To find the strain along [0001] under uniaxial stress that brings the volume per atom of MoN (P6_3mc) to 9.75 Å³ (within 0.01 Å³), I ran a series of PBEsol calculations in Quantum ESPRESSO. The only settings I can do runs at are -3, -1.5, 0, +1.5 and +3 %.

My first run was at +1.5 %, which gives 9.90 Å³. The current value is too high. I went to -1.5 % because stretching a crystal usually gives it more volume, and that run returned 9.79 Å³. From a linear estimate on the last two runs, the target should be at about -2.6 %. I went with -3 %, the nearest option, and it gives 9.75 Å³. This one is on target: -3 % gives 9.75 Å³. In total I needed three runs.